We have 9 crystals of space group P6_3/mmc, and we want the one whose density comes to 9.35 g/cm³, give or take 0.30 g/cm³. Each candidate gets its own SevenNet-l3i5 calculation in SevenNet 0.13.0. To guide the choice we have the mean atomic mass for all candidates, as listed here.

<table>
<tr><th>candidate</th><th>mean atomic mass (u)</th></tr>
<tr><td>GaCuS2</td><td>49.3</td></tr>
<tr><td>Al</td><td>27.0</td></tr>
<tr><td>SiGe3C2</td><td>45.0</td></tr>
<tr><td>Ti2AlC</td><td>33.7</td></tr>
<tr><td>ScN</td><td>29.5</td></tr>
<tr><td>InAg2</td><td>110.2</td></tr>
<tr><td>K3Sb</td><td>59.8</td></tr>
<tr><td>TaGe</td><td>126.8</td></tr>
<tr><td>YCuO2</td><td>46.1</td></tr>
</table>

Earlier results give a useful rule for crystals of space group P6_3/mmc: where the mean atomic mass is higher, the density is mostly higher as well. We let this guide the choice.

The first candidate is GaCuS2, which gives 4.12 g/cm³. As the result falls short of the target, TaGe, with a higher mean atomic mass of 126.8 u, is calculated next and gives 9.75 g/cm³. The linear estimate from the last two results is a mean atomic mass of about 121.3 u. We take InAg2 (110.2 u), the closest one left, and get 9.18 g/cm³. That matches the target of 9.35 g/cm³, and we can stop after three runs.